Among 8 crystals that contain ruthenium, a crystal with a formation energy of -1.882 eV/atom is sought, within a tolerance of 0.040 eV/atom. Each candidate is calculated in turn, with PBEsol in GPAW.

The candidates and their mean nearest-neighbour distance, as obtained in earlier calculations, are as follows.

| candidate | mean nearest-neighbour distance (Å) |
|---|---|
| Cu3Ru (Cmmm) | 2.4706 |
| TaNbRu6 (P4/mmm) | 2.7203 |
| IrRu3Ge4 (R3) | 2.4474 |
| Ru6SiGe (R-3m) | 2.4689 |
| Ni2PdRuGe4 (Pm) | 2.3982 |
| NbRuMo2 (Heusler) | 2.7092 |
| Zr3Ru2MoSi3 (Amm2) | 2.5645 |
| NbRuO4 (Cmmm) | 1.9940 |

Earlier results for crystals that contain ruthenium show that those with a larger mean nearest-neighbour distance mostly have a higher formation energy. This trend guides the choice of candidates here. The search began with Ni2PdRuGe4. Its formation energy came out as -0.378 eV/atom. The result exceeds the target. The next candidate is therefore NbRuO4, whose mean nearest-neighbour distance is smaller at 1.9940 Å. Its result was -1.891 eV/atom. This identifies the crystal in question, and no further candidates were examined.